Which of 10 films with (11-20) faces comes to an electron affinity of 3.589 eV, within 0.030 eV? Calculations with HSE06 in VASP, made one candidate at a time, answer this. I took the structures from an earlier relaxation with PBE.

Earlier calculations provide the following values of the band gap for the candidates.

| candidate | crystal structure | film | band gap (eV) |
|---|---|---|---|
| In2BiSb(11-20) | R3m | 7.2 Å | 0.660 |
| AlGa2N3(11-20) | P3m1 | 8.0 Å | 2.817 |
| MgCdS2(11-20) | P3m1 | 4.1 Å | 3.928 |
| In2SbP(11-20) | P3m1 | 4.4 Å | 2.274 |
| In2TeC(11-20) | R3m | 8.0 Å | 1.143 |
| Al2AsP(11-20) | P3m1 | 7.9 Å | 2.514 |
| AlBSbAs(11-20) | R3m | 3.9 Å | 1.960 |
| ZnHgSeS(11-20) | R3m | 8.3 Å | 2.053 |
| LiGaSe2(11-20) | – | 8 Å, Se at the surface | 2.282 |
| Cd3SeS2(11-20) | P3m1 | 4.3 Å | 2.975 |

Earlier results for films with (11-20) faces show that those with a larger band gap mostly have a smaller electron affinity, and I used this to guide the choice. I began with MgCdS2(11-20), which gave 3.216 eV. As the result was below the target, the next candidate needed a smaller band gap. Cd3SeS2(11-20), with 2.975 eV, gave 3.538 eV. I estimated the required band gap at about 2.824 eV with a straight line through the last two points. AlGa2N3(11-20), at 2.817 eV, was the closest match left and gave 3.565 eV. This crystal is the one that was sought, and the search ended after three runs.